Calculations with PET-OMat-S in UPET are used to find which of 10 crystals of two elements has a density of 19.03 g/cm³ to within 0.40 g/cm³, treating one candidate at a time. Values of mean atomic mass, already available for each candidate, are as follows.

| candidate | structure | mean atomic mass (u) |
|---|---|---|
| ReW3 | R-3m | 184.4 |
| SrCo2 | cubic Laves | 68.5 |
| Ge5Sn3 | P-43m | 89.9 |
| Li3Mg5 | P3m1 | 17.8 |
| FePd | P3m1 | 81.1 |
| NiCu | C2/m | 61.1 |
| PtS | zinc blende | 113.6 |
| Sr3As2 | Immm | 82.5 |
| PtTe | rock salt | 161.3 |
| LaSi | Pnma | 83.5 |

For crystals of two elements, the density is mostly higher where the mean atomic mass is higher, according to earlier results. This relation informs the selection.

Beginning with LaSi, the calculation yields a density of 5.41 g/cm³.

This is below the target, so a crystal with a higher mean atomic mass is taken next. The choice is ReW3, whose mean atomic mass is 184.4 u, and it gives 19.26 g/cm³.

This satisfies the tolerance, so the crystal is the one sought. The search required two runs in total.